Question: which of 10 aluminium vacancies in crystals that contain nitrogen reaches a defect formation energy of 1.7 eV, to within 0.3 eV? Candidates are run one after another with PET-OMat-S in UPET. From earlier calculations, the candidates have the following values of outward shift of the neighbours:

| candidate | crystal structure | defect | mean outward shift of neighbours (Å) |
|---|---|---|---|
| Al5GaN6 | Cm | Al vacancy (site 2 of 5), cell of 35 atoms | 0.2 |
| Al4GaInN6 | P3m1 | Al vacancy (site 3 of 4), cell of 35 atoms | 0.3 |
| Al2B3N5 | Cm | Al vacancy (site 2 of 2), cell of 29 atoms | 0.1 |
| AlN | – | Al vacancy, sheet, cell of 31 atoms | 0.1 |
| Sc2Al3In3N8 | Cmm2 | Al vacancy (site 2 of 2), cell of 31 atoms | 0.5 |
| Al2Ga4PN5 | P3m1 | Al vacancy (next to 1 N), cell of 35 atoms | 0.1 |
| ScAl3Ga2N6 | Cm | Al vacancy (site 1 of 3), cell of 35 atoms | 0.2 |
| GaAlN2 | P3m1 | Al vacancy, cell of 35 atoms | 0.2 |
| Al6PN5 | Cm | Al vacancy (site 1 of 6), cell of 35 atoms | 0.0 |
| Al5InN6 | R3 | Al vacancy (site 2 of 3), cell of 23 atoms | 0.2 |

Among aluminium vacancies in crystals that contain nitrogen, a larger outward shift of the neighbours has mostly gone with a higher defect formation energy in earlier results, and the search uses that as a guide. We start with the Al vacancy in Sc2Al3In3N8, which gives 8.8 eV. Too high. We move to a smaller outward shift of the neighbours and try the Al vacancy in Al5GaN6 (0.2 Å), which gives 9.4 eV. The Al vacancy in Al5GaN6 didn't behave as the rule of thumb suggests, and the result drifted from the target. Other factors besides the outward shift of the neighbours matter here, and we keep going. Since that is too high, we pick the Al vacancy in Al6PN5, whose outward shift of the neighbours is smaller at 0.0 Å. Its result is 1.7 eV. That fits, so the search stops with this crystal.